### A crystal with the target Young's modulus among crystals that contain silicon

This section describes how I searched 10 crystals that contain silicon for a Young's modulus of 176 GPa (within 5 GPa), computing the Young's modulus for each candidate in turn with PET-OMat-S in UPET 0.3.1. Each candidate's volume per atom was already available from earlier calculations. I list them here.

| candidate | structure | volume per atom (Å³) |
|---|---|---|
| Si5Ge7 | Cm | 22.24 |
| Ti2SiGe | C2/m | 15.49 |
| YFe2ReSi2 | Cmmm | 14.94 |
| NiPd3Pt2Si3 | Pm | 14.17 |
| Cu3Pt3Si2 | Pmmm | 13.50 |
| Ni2Pt4SiGe2 | Amm2 | 14.51 |
| Ru2MoSi6 | Immm | 13.46 |
| Al8Si5B | R-3m | 20.00 |
| VCo8Si2Ge | Pm | 11.01 |
| Si3GeC2 | C222_1 | 13.51 |

Earlier results for crystals that contain silicon show that those with a larger volume per atom mostly have a lower Young's modulus. I used this to guide the choice of the next candidate.

The first candidate is Si5Ge7, whose Young's modulus comes out as 123 GPa.

Since the result falls short of the target, the next candidate has a smaller volume per atom. I took Al8Si5B (20.00 Å³) and obtained 30 GPa.

This does not follow the rule of thumb: Al8Si5B lies further from the target. The volume per atom alone therefore does not decide the result, and I continued. To raise the result, I turned to Ru2MoSi6, which has a smaller volume per atom of 13.46 Å³. Its result is 176 GPa.

That is within the tolerance of the target, and I stopped the search at this crystal.